Na3SbSe4 (I-43m): band gap against pressure

We look for the pressure at which Na3SbSe4 (I-43m) has a band gap of 1.619 eV. A deviation of up to 0.010 eV is accepted. Each run is an HSE06@PBE calculation with GPAW 26.7.0. Structure relaxation was done separately, with PBEsol. Runs are only possible at 0, 1.5, 3, 4.5 and 6 GPa.

The search begins at 0 GPa, with a result of 1.791 eV. Run one sat at the edge of the available settings. The value it gave was too high. So the search can only move one way from here. Next up is 1.5 GPa, which gives 1.694 eV. Drawing a straight line through the last two results gives about 2.7 GPa. The next run is at 3 GPa, the nearest option. The result is 1.625 eV. The result falls within the tolerance. The search is done, with three runs in total.